# Finding the pressure that gives SO2 (Aea2) the wanted band gap

At what pressure does SO2 (Aea2) reach a band gap of 2.923 eV, within 0.060 eV? To find out, I run calculations with EV93 in VASP 6.6.1. These calculations start from structures relaxed earlier with HSE06+D3. Runs are possible only at the following settings: 0, 1.5, 3 and 6 GPa.

Starting at 3 GPa, the calculation gives 2.533 eV. This is below the target. To see how the value responds, I run at 0 GPa as well and get 3.026 eV. The target lies between the results at 0 GPa and 3 GPa, so the next run is at 1.5 GPa, between them. It gives 2.735 eV. Result: no suitable setting. 0 GPa and 1.5 GPa are adjacent, and the target of 2.923 eV falls between their values, though neither is within the tolerance. Of the two, 0 GPa is closer, giving 3.026 eV. Linear interpolation suggests the target would be met at about 0.5 GPa.